Here it is shown how the pressure can be found at which the minimum direct gap of CaMg2As2 (P-3m1) equals 2.471 eV to within 0.020 eV. Each run is a calculation with G0W0@PBE in VASP 6.6.1. A different method, PBEsol, had been used to relax the crystal structures before these calculations were made. Calculations can be run only at the following settings: 0, 1, 2, 3 and 4 GPa.

To begin with, a calculation is made at 2 GPa. It gives 2.641 eV. Since the value is too high and the right direction is not yet known, a second run is made at 1 GPa. This gives 2.556 eV.

From the last two runs, a straight line gives about 0.0 GPa for the target. The closest available setting, 0 GPa, is chosen, and 2.465 eV is found. The required accuracy has been reached, and the search is finished with three runs.